Task: find the shear strain between [1-100] and [11-20] at which the mean nearest-neighbour distance of Mg3Zn2O5 (R-3m) reaches 2.113 Å, within 0.001 Å. We answer this with SevenNet-l3i5+D3(BJ) calculations in SevenNet 0.13.0. Only the settings 0, +1.12, +2.25 and +3.38 % can be used for the runs.

Run 1 is at 0 %. We get 2.115 Å. The result of the first run, at an end setting, is too high. This leaves settings on one side only. So +2.25 % is the next choice. It gives 2.103 Å.

The results at 0 % and +2.25 % bracket the target. Next we run at +1.12 %, between the two. It gives 2.109 Å. The closest result is 2.115 Å, from 0 %. It is still outside the tolerance. The target 2.113 Å lies between the results for the neighbours 0 % and +1.12 %. A straight line between these results crosses the target at about +0.4 %.